### Choosing among crystals that contain indium by their minimum optical phonon frequencies

Problem: find a crystal among 12 crystals that contain indium with a minimum optical phonon frequency of 29.23 cm⁻¹, within 4.00 cm⁻¹. Method: calculate the minimum optical phonon frequency with PBE in the unnamed plane-wave code, candidate by candidate. The table below lists the bulk modulus of every candidate, taken from earlier calculations.

```
candidate,structure,bulk modulus (GPa)
Mg3InB,Pm-3m,49
ZrTiInN,P-6m2,133
GaIn5As6,Cm,50
YScInN3,Imm2,167
Y3In2N5,R-3m,157
In4CuAg,I422,55
InN,wurtzite,122
In4SbAs2P,Amm2,47
TaInB4,Pmmm,197
Ga3In2N5,C2,149
LiInTe2,R3m,21
GaInN2,P-4m2,143
```

Earlier results for crystals that contain indium show that those with a higher bulk modulus mostly have a higher minimum optical phonon frequency. This guides the choice.

First, GaIn5As6 is calculated. The result is 43.94 cm⁻¹. To bring the value down, we pick a crystal whose bulk modulus is lower: LiInTe2, at 21 GPa. The result is 31.61 cm⁻¹. This is the crystal we were looking for, so the search ends here.